## Locating a target value of density among crystals that contain tellurium

This section describes a search among 11 crystals that contain tellurium for a density of 6.84 g/cm³ (tolerance 0.09 g/cm³). Candidates were calculated sequentially with r2SCAN in VASP 6.6.1. The table below lists the candidates together with their mean atomic mass, which is known in advance.

```
candidate     structure  mean atomic mass (u)
Zn2HgTeS2          P3m1                 87.18
Bi2SbTe2S         P-3m1                137.83
Cd3Te2Se         I4/mmm                111.90
MnGeSb2TeSe4         Cm                 90.51
Li8Te3O           Pm-3m                 37.86
BeCd3TeSe3         P3m1                 88.84
CdCu2SiTe4        I-42m                 97.25
GaBi2SbTe6           Cm                137.50
AlIn3Ag4Te8          C2                113.98
Zn3Cd3Te4SeS         Pm                 96.23
CrTeO6           P4/mbm                 34.45
```

Among crystals that contain tellurium, a higher mean atomic mass has in earlier results mostly gone with a higher density. The selection of candidates was guided accordingly.

The calculation for Li8Te3O, the first candidate, gives 3.37 g/cm³.

As the result falls short of the target, we turned to Bi2SbTe2S, whose mean atomic mass is higher (137.83 u). The calculated value is 7.72 g/cm³.

From the last two results, a linear estimate gives a mean atomic mass of approximately 117.61 u. Among the candidates not yet calculated, AlIn3Ag4Te8 (113.98 u) is nearest, and its value is 5.70 g/cm³.

Joining the last two points by a straight line suggests a mean atomic mass of roughly 127.44 u. We therefore calculated GaBi2SbTe6 (137.50 u), the closest of those left, obtaining 6.82 g/cm³.

The search thus ends with this crystal, whose value agrees with the target of 6.84 g/cm³ within the tolerance.